Calculations with LDA in Quantum ESPRESSO were run on one candidate at a time to find which of 9 crystals that contain nitrogen had a minimum direct gap of 1.704 eV, within 0.060 eV. The crystal structures had been relaxed with PBEsol before these calculations.

Values of mean atomic mass, available in advance for all candidates, are listed here.

```
candidate     structure  mean atomic mass (u)
Sc2AlGa3N6         P3m1                  34.2
Si3N4             Fd-3m                  20.0
YSc2Al3N6          C2/m                  28.7
Rb2Ti2Cu2PN3       Fmm2                  46.7
Ga2InN3            P3m1                  49.4
AlGaIn2N4            Pm                  47.8
RbYCdN2            P222                  63.0
AlGa2N3            Immm                  34.7
YAlGaN3            P3m1                  37.9
```

The choice was guided by earlier results for crystals that contain nitrogen: in most of them, a higher mean atomic mass came with a smaller minimum direct gap. Ga2InN3 was calculated first and gave 0.323 eV. The value was too low. The search moved to a lower mean atomic mass with YSc2Al3N6 (28.7 u), which gave 1.699 eV. This crystal was within the tolerance of the target, and the search ended after two runs.